# Search over the pressure for a target change in volume per atom of TiSi2GeO8 (P-1)

The question addressed here was at which pressure the change in volume per atom of TiSi2GeO8 (P-1) would equal -2.998 % to within 0.200 %. It was answered with PBEsol calculations in VASP. The grid of settings comprised 4, 8, 12 and 16 GPa only.

The initial setting was 12 GPa, giving -4.188 %. Since the value was below the target and one run gave no indication of direction, a second calculation was performed at 16 GPa, yielding -5.391 %.

A linear estimate from the last two runs placed the target near 8.0 GPa, so the next run was made at 8 GPa, the closest available setting. It gave -2.899 %. The value was within the tolerance, and the search was complete after three runs.